Which of 12 crystals that contain antimony has a mean nearest-neighbour distance of 2.829 Å, within 0.020 Å, is examined here with MS2 in VASP, the mean nearest-neighbour distance being calculated for one candidate at a time.

The mean atomic mass is already known for each candidate and is listed in the following table.

```json
[
  {"candidate": "AlGaSbAs", "structure": "Pmm2", "mean atomic mass (u)": 73.3},
  {"candidate": "GaInSbAs", "structure": "Pmm2", "mean atomic mass (u)": 95.3},
  {"candidate": "NaSbO3", "structure": "cubic perovskite", "mean atomic mass (u)": 38.5},
  {"candidate": "GaSb", "structure": "zinc blende", "mean atomic mass (u)": 95.7},
  {"candidate": "BiSb", "structure": "wurtzite", "mean atomic mass (u)": 165.4},
  {"candidate": "Ga5In3Sb8", "structure": "I-4m2", "mean atomic mass (u)": 104.2},
  {"candidate": "InSb", "structure": "zinc blende", "mean atomic mass (u)": 118.3},
  {"candidate": "AlSb", "structure": "zinc blende", "mean atomic mass (u)": 74.4},
  {"candidate": "Al3Ga2Sb4As", "structure": "Imm2", "mean atomic mass (u)": 78.2},
  {"candidate": "AlIn3Sb4", "structure": "P-43m", "mean atomic mass (u)": 107.3},
  {"candidate": "Al3SbAsP", "structure": "Cm", "mean atomic mass (u)": 51.4},
  {"candidate": "AlSb", "structure": "wurtzite", "mean atomic mass (u)": 74.4}
]
```

Earlier results for crystals that contain antimony show that those with a higher mean atomic mass mostly have a larger mean nearest-neighbour distance. This trend was used to guide the choice of candidates.

1. The first crystal examined is Al3Ga2Sb4As, and its mean nearest-neighbour distance is 2.605 Å.
2. The value is too low, and InSb, having a higher mean atomic mass of 118.3 u, is therefore examined. It gives 2.825 Å.

This crystal meets the target within the tolerance and is thus the one being looked for.